The task is to find the biaxial strain in the (0001) plane at which the minimum direct gap of MgZnSe2 (P3m1) reaches 3.40 eV, within 0.01 eV. We answer it with PBE0@PBE calculations in GPAW. All structures had been relaxed with PBEsol before the properties were calculated with a different method. Here the available settings are -1.6, -0.8, 0, +0.8 and +1.6 %, and results exist for no others.

We begin at 0 % and obtain 3.37 eV. This is too low, and with a single run it is not clear which way to go, so a second run is made at -0.8 %. It gives 3.40 eV. This meets the target of 3.40 eV within the tolerance, which ends the search.